The exercise asked which of 12 crystals of space group R-3m had a minimum direct gap of 1.79 eV, within 0.10 eV. The minimum direct gap was calculated with PBE+D3 in VASP, one candidate at a time. Earlier calculations had given the mean nearest-neighbour distance for every candidate. These values are collected in the following table.

```
candidate  mean nearest-neighbour distance (Å)
AgBiSe2                                 2.8809
ZnSiN2                                  1.9892
NaInSe2                                 2.8362
LiSbSe2                                 2.8127
GaInN2                                  2.2021
CdCl2                                   2.6625
AgBiS2                                  2.7839
As2Se3                                  2.6709
LiSbTe2                                 3.0114
ZnGeN2                                  2.0876
Bi2Te3                                  3.1179
LiSbS2                                  2.6979
```

Earlier data on crystals of space group R-3m showed a larger mean nearest-neighbour distance mostly paired with a smaller minimum direct gap. The next candidate was chosen with this in mind.

A first run was made for As2Se3, giving 0.32 eV. The last value fell short of the target, so ZnSiN2, with its smaller mean nearest-neighbour distance of 1.9892 Å, was calculated next, giving 2.83 eV. The linear estimate from the last two runs was a mean nearest-neighbour distance of about 2.2717 Å. Among the crystals left, GaInN2, at 2.2021 Å, was nearest, and its calculation gave 0.61 eV. A straight line through the last two results put the target at a mean nearest-neighbour distance of about 2.0889 Å. Of the remaining candidates, ZnGeN2 came nearest, at 2.0876 Å, and gave 1.02 eV. The search was closed after four runs. Based on what had been computed and on the rule that steered the choice of candidates, a mean nearest-neighbour distance between 1.9892 Å and 2.0876 Å was expected for the wanted crystal. No untried candidate fell between those bounds. The result nearest to the goal was 1.02 eV, obtained for ZnGeN2.